Which of 9 crystals of space group I4/mmm has a bulk modulus of 143.05 GPa, within 6.00 GPa? We calculate the bulk modulus one candidate at a time with PBE in Quantum ESPRESSO.

Here is the mean nearest-neighbour distance of each candidate, as found in earlier calculations.

| candidate | mean nearest-neighbour distance (Å) |
|---|---|
| Na4BrCl3 | 2.861 |
| AlIn3 | 3.248 |
| Sc2AlN3 | 2.103 |
| Sc2InN3 | 2.234 |
| Li4AgCl5 | 2.539 |
| Sc2GaN3 | 2.172 |
| NiCuSn | 2.561 |
| Sr4Sb2O | 2.868 |
| Sc2SeO2 | 2.295 |

In earlier results for crystals of space group I4/mmm, mean nearest-neighbour distance and bulk modulus mostly move in opposite directions: a larger mean nearest-neighbour distance tends to mean a lower bulk modulus.

First up is Sc2AlN3. Its bulk modulus is 202.91 GPa. With the result above the target, the next choice is Li4AgCl5, which has a larger mean nearest-neighbour distance of 2.539 Å. Its result is 32.39 GPa. A straight line through the last two results puts the target at a mean nearest-neighbour distance of about 2.256 Å. Of the crystals left, Sc2InN3 comes nearest, at 2.234 Å, and gives 183.59 GPa. From a straight line through the last two points, the target should sit at a mean nearest-neighbour distance of about 2.316 Å. Sc2SeO2, at 2.295 Å, is the closest one left and gives 98.71 GPa. This search ends without a hit. The guiding rule, together with the four runs made, suggests a mean nearest-neighbour distance somewhere from 2.234 Å to 2.295 Å, yet every candidate left to try sits outside that range. The nearest value came from Sc2InN3, at 183.59 GPa.